Problem: at which strain along [010] under uniaxial stress does the band gap of AlGa4As5 (Imm2) reach 1.16 eV, to within 0.01 eV? This is answered by calculations with r2SCAN in GPAW 26.7.0. The available settings are 0, +0.75, +1.5 and +2.25 %. Runs cannot be performed anywhere else.

We start at 0 % and obtain 1.29 eV. The first run, at the outermost setting, gave a value that is too high. With that, the search can only move in one direction. Next comes +1.5 %, with a result of 1.19 eV. A linear estimate from the last two runs puts the target near +1.95 %. We take the closest setting, +2.25 %, and obtain 1.14 eV. No setting meets the tolerance. The neighbouring settings +1.5 % and +2.25 % give results either side of the target of 1.16 eV, but neither lies close enough. The nearer is +2.25 %, with 1.14 eV, and a straight line between the two results reaches 1.16 eV at about +1.95 %.